Here the question is which of 12 crystals that contain aluminium has a band gap of 2.808 eV, within 0.100 eV. To answer it, I calculate the band gap with revPBE in GPAW, one crystal at a time. All structures come from an earlier relaxation with PBEsol.

The table below gives the mean atomic mass of each candidate, which is known in advance.

```
candidate    structure  mean atomic mass (u)
InAlN2            R-3m                  42.5
Al4GaB7N12        P3m1                  17.6
Al2GaInO6           Cm                  33.5
YScAl2N4        P4/mmm                  30.5
AlGaCu2O4         P312                  36.0
AlGa4InN6         P3m1                  42.1
AlBSbN            Pmm2                  43.4
Mg2Mn3AlSe8       R-3m                  62.3
Ta2NbAl6          C222                  68.5
Al6Fe             Cmcm                  31.1
V3Al2N          P4_132                  36.8
Al4InN5           R-3m                  29.3
```

Within crystals that contain aluminium, the earlier data show that a higher mean atomic mass usually means a smaller band gap. This guides which crystal I look at next.

My first calculation is for AlGa4InN6, and it gives 1.111 eV. The result lies below the target. Next I take Al4GaB7N12, with a lower mean atomic mass of 17.6 u, and obtain 2.865 eV. This is the crystal I was looking for, so the search ends here.